Which of 13 crystals that contain niobium has an effective hole mass of 0.63 mₑ, within 0.04 mₑ? We calculate effective hole mass for one candidate at a time, at the LDA level with GPAW.

From earlier calculations, the band gap of every candidate is already known and is given in the following table.

```
candidate      structure  band gap (eV)
LiNbS2          P6_3/mmc            0.6
NbAlPb2O6           Pmm2            1.2
KNbO2           P6_3/mmc            1.2
ScNbO4             P-4m2            1.9
NbIrS             Pmn2_1            0.4
NbAg3S4            P-43m            1.6
KBaZrNbO6          F-43m            2.3
ScNbCo2Bi2           R3m            0.9
TaNbH2O6             R32            2.1
NbRuBi      half-Heusler            0.4
LuNbSi2O8          I-4m2            2.9
Ba2NbAlO6          Fm-3m            3.1
LuNbO4          I4_1/amd            4.1
```

Guided by earlier results for crystals that contain niobium, in which a larger band gap mostly accompanies a larger effective hole mass, the search picks candidates accordingly.

We begin with Ba2NbAlO6, obtaining 1.15 mₑ. Since the value is too high, KBaZrNbO6 is tried next, having a smaller band gap of 2.3 eV. It yields 1.33 mₑ. With KBaZrNbO6, the rule of thumb based on band gap fails, and the result moves away from the target. The search continues. A smaller band gap is needed, and NbAlPb2O6 (1.2 eV) is calculated next, returning 0.44 mₑ. A larger band gap is needed, and ScNbO4 (1.9 eV) is calculated next, returning 1.24 mₑ. Next is NbAg3S4, whose band gap of 1.6 eV is smaller. Its result is 0.65 mₑ. Matching the target of 0.63 mₑ, this crystal is the one sought, found after five runs.